Worked example: the strain along [100] under uniaxial stress at which VPt (Pmma) reaches a given mean nearest-neighbour distance

Worked exercise: using MACE-MPA-0 in MACE, determine the strain along [100] under uniaxial stress for which the mean nearest-neighbour distance of VPt (Pmma) equals 2.672 Å to within 0.001 Å. We are restricted to the settings 0, +1.2, +2.4 and +3.6 %, since runs are possible at these and at no others.

A first calculation at 0 % yields 2.686 Å. The opening run, at an extreme setting, gave too high a value. That leaves settings on a single side. Next is +2.4 %, with a result of 2.672 Å. The value is now close enough to 2.672 Å, and no further runs are needed.